## Locating the biaxial strain in the (001) plane at which Ti2NiPtSi4 (Pm) attains a given mean nearest-neighbour distance

Using MACE with MACE-MPA-0, we determine the biaxial strain in the (001) plane at which the mean nearest-neighbour distance of Ti2NiPtSi4 (Pm) comes to 2.3789 Å, allowing a tolerance of 0.0006 Å. Runs are limited to -1.6, -0.8, 0, +0.8 and +1.6 %, and no intermediate settings are available.

We begin at 0 %, which gives 2.3835 Å.
Physically, stretching a crystal usually moves its atoms apart. As the value so far is too high, the next run was made with −0.8 %, which yields 2.3803 Å.
Since the last step moved toward the target but fell short, the next setting is −1.6 %, further along. The result is 2.3785 Å.
The target value is thus reached within the tolerance, and the search ends at this point.
From an interpolation between the runs, exactly 2.3789 Å would lie near −1.422 %.